Here I determine the biaxial strain in the (001) plane at which KFeSe2 (C2/c) reaches a density of 3.820 g/cm³, within 0.009 g/cm³, by calculation with r2SCAN in VASP. Only the following settings can be computed: -1.5, -0.75, 0, +0.75 and +1.5 %.

Starting at 0 %, I get 3.749 g/cm³. With the value too low, I use the fact that stretching a crystal usually lowers its density and pick -0.75 % next. This gives 3.795 g/cm³. From the last two points, a straight line gives roughly -1.16 %. The closest setting I can use is -1.5 %, and it gives 3.842 g/cm³. The target of 3.820 g/cm³ lies between the results for -1.5 % and -0.75 %, which are neighbouring settings, but neither result is within the tolerance. The closest is -1.5 %, with 3.842 g/cm³. A straight line between the two results reaches the target at about -1.15 %.